Sought: the pressure at which Co3Ru2Si10 (R-3m) has a lattice parameter a of 3.718 Å, within 0.003 Å. Calculations with r2SCAN in VASP. Only the settings 0, 2.5, 5 and 10 GPa are available for runs.

At 0 GPa the value is 3.752 Å.

5 GPa comes next, because the value is too high and pressure usually shortens the lattice parameters. It yields 3.720 Å.

That matches 3.718 Å within tolerance, and the search stops here, after two runs.